One of 15 crystals of space group C2/m that contain oxygen is wanted whose density is 6.6 g/cm³ within 0.2 g/cm³. The density comes from PET-OMat-S runs in UPET 0.3.1, one crystal per run.

The table gives the known mean atomic mass of every candidate.

| candidate | mean atomic mass (u) |
|---|---|
| MoPb2O5 | 74 |
| Sr2ZnTeO6 | 46 |
| Ga2O3 | 37 |
| HfNb3O8 | 49 |
| Na2Cu2MoO6 | 33 |
| Ti2VWO8 | 38 |
| ZrO2 | 41 |
| HfV3O8 | 38 |
| NaFeO2 | 28 |
| NaVO2 | 26 |
| Nb2NiSnO8 | 41 |
| HfTa3O8 | 71 |
| FeCuS2O8 | 26 |
| Mn3CrO8 | 29 |
| FeRuBi2O6 | 67 |

The mean atomic mass serves as a guide here, since earlier results for crystals of space group C2/m that contain oxygen show that a higher mean atomic mass mostly comes with a higher density.

Mn3CrO8 comes first and gives 4.9 g/cm³. The result is below the target. We move to a higher mean atomic mass and take Sr2ZnTeO6 (46 u), which gives 5.9 g/cm³. Too low, so next comes a crystal with a higher mean atomic mass: FeRuBi2O6, at 67 u. It gives 8.6 g/cm³. A straight line through the last two results puts the target at a mean atomic mass of about 51 u. Nearest among the rest is HfNb3O8 (49 u), which gives 6.5 g/cm³. This is the crystal that was looked for. Total: four runs.